**Finding the biaxial strain in the (001) plane that gives Cu3Ag3Sn2 (Pmm2) its wanted density**

We ask at which biaxial strain in the (001) plane the density of Cu3Ag3Sn2 (Pmm2) reaches 9.669 g/cm³, within 0.006 g/cm³, and answer this with calculations using PBEsol in VASP. Only the settings -0.75, 0, +0.75 and +1.5 % enter the calculations, so the answer must come from among them.

We begin at -0.75 % and obtain 9.707 g/cm³.

The current result is too high, and stretching a crystal usually lowers its density. The next run therefore uses +0.75 % and yields 9.628 g/cm³.

A linear estimate places the target at about -0.03 %. Taking the nearest available setting, 0 %, we obtain 9.667 g/cm³.

With this result inside the tolerance, the search concludes.